### Which of the crystals that contain tin reaches the wanted volume per atom

The aim here is to find which of 10 crystals that contain tin has a volume per atom of 11.4 Å³ within 0.5 Å³, calculating the volume per atom with PBEsol in GPAW 26.7.0 for one candidate at a time. The mean atomic mass, already known for each candidate, is listed in the following table.

<table>
<tr><th>candidate</th><th>mean atomic mass (u)</th></tr>
<tr><td>SnSiO4 (I-4m2)</td><td>35.13</td></tr>
<tr><td>GeSnSe2 (Cmc2_1)</td><td>87.32</td></tr>
<tr><td>Mg4SiSn (P4/mmm)</td><td>40.67</td></tr>
<tr><td>Ba3Ru2SnO9 (P-3m1)</td><td>58.46</td></tr>
<tr><td>CaAl2SnO6 (R-3)</td><td>30.87</td></tr>
<tr><td>HfSi2Ge2SnN8 (P1)</td><td>43.62</td></tr>
<tr><td>ScTaSn2 (Pmn2_1)</td><td>115.83</td></tr>
<tr><td>Sn3N4 (P6_3/m)</td><td>58.88</td></tr>
<tr><td>SiSn3Se4S4 (P1)</td><td>69.03</td></tr>
<tr><td>Zn2GeSnO6 (R3)</td><td>41.81</td></tr>
</table>

For crystals that contain tin, previous results indicate that the volume per atom is mostly larger when the mean atomic mass is higher, and the search made use of this.

1. Ba3Ru2SnO9 is taken first, and its volume per atom comes to 13.1 Å³.
2. The value is too high, which points to a crystal with a lower mean atomic mass, and HfSi2Ge2SnN8, whose mean atomic mass is 43.62 u, yields 11.7 Å³.

This is the crystal the search was looking for, so no further candidates were examined.